Here is the search for an effective electron mass of 0.250 mₑ, within 0.009 mₑ, among 12 crystals that contain bromine. Each candidate was calculated in turn with LDA in GPAW. From calculations done before, the band gap of each candidate is as follows:

```
candidate,band gap (eV)
K2BrCl (R-3m),4.5
LiInBr4 (Cmmm),1.5
In2IBr (Cm),0.6
LiGaBr4 (Cmmm),1.0
Li4BrN (R-3m),1.6
BiBrO (P4/nmm),2.0
CsLi3Br4 (Pm-3m),2.8
RbPbI2Br (Pmmm),1.8
Ca4SiBr4 (P-43m),0.4
CsPbBr2F (P4/mmm),1.4
Ga2AsBr (Pmn2_1),0.7
LiAlBr4 (Cmmm),2.3
```

For crystals that contain bromine, previous results suggest that the band gap and the effective electron mass mostly rise together. Candidates with a larger band gap should therefore have a larger effective electron mass, and I chose on that basis. I started with In2IBr, which gave 0.164 mₑ. Too low, so I picked Li4BrN, whose band gap of 1.6 eV is larger. Its result was 0.383 mₑ. A straight line through the last two results puts the target at a band gap of about 1.0 eV. Of the candidates left, LiGaBr4 comes nearest (1.0 eV), and it gave 0.246 mₑ. Since this is within the tolerance, this crystal is the answer, found after three runs.